Our goal: tune the strain along [11-20] under uniaxial stress until the volume per atom of GaPO4 (P3_121) comes to 12.95 Å³, to within 0.01 Å³. Each run is a PET-OMAD-S calculation done in UPET. The settings we can run are -1.5, -1, -0.5 and 0 %, and those are the only ones available to us.

A first run at −1 % gives 12.91 Å³.

The value so far is too low. We know that stretching a crystal usually gives it more volume, so the next setting should be on the side this points to. That is −0.5 %, and it gives 12.95 Å³.

That is within the tolerance of the target, so the search ends here.